Calculations with PBEsol in VASP 6.6.1 show at which pressure the lattice parameter a of VHgPb3P4 (P-43m) comes to 6.142 Å, within 0.010 Å. The available settings are 0, 2, 4, 6 and 8 GPa. No others can be used.

We start at 0 GPa. The result is 6.216 Å. A value that is too high calls for a change of setting. Since pressure usually shortens the lattice parameters, the change went toward 4 GPa. This gave 6.084 Å. A straight line through the last two runs reaches the target at about 2.2 GPa. The nearest available setting is 2 GPa. It gives 6.145 Å. The target of 6.142 Å is reached at 2 GPa, with 6.145 Å.

All runs described above are listed here in order.

| pressure (GPa) | a (Å) |
|---|---|
| 0 | 6.216 |
| 4 | 6.084 |
| 2 | 6.145 |